The question here is at which biaxial strain in the (0001) plane the band gap of LaYH6O6 (P-6) reaches 4.227 eV, within 0.006 eV, and we answer it with r2SCAN calculations in VASP. The settings open to us are -2.4, -1.2, 0, +1.2 and +2.4 %, and no runs are possible in between.

Starting from 0 %, the result is 4.281 eV. Since the value is too high and one point alone gives no direction, we try -2.4 % next, which yields 4.356 eV. A straight line through the last two runs reaches the target at about +1.7 %. The nearest available setting is +1.2 %, and it gives 4.251 eV. From a straight line through the previous two points, the target should lie at roughly +2.0 %. Running at the nearest setting, +2.4 %, gives 4.230 eV. This lies within the tolerance of the target, so the search ends here, after four runs.

The table below lists every run described above, in the order they were carried out.

| strain (%) | band gap (eV) |
|---|---|
| 0 | 4.281 |
| -2.4 | 4.356 |
| 1.2 | 4.251 |
| 2.4 | 4.230 |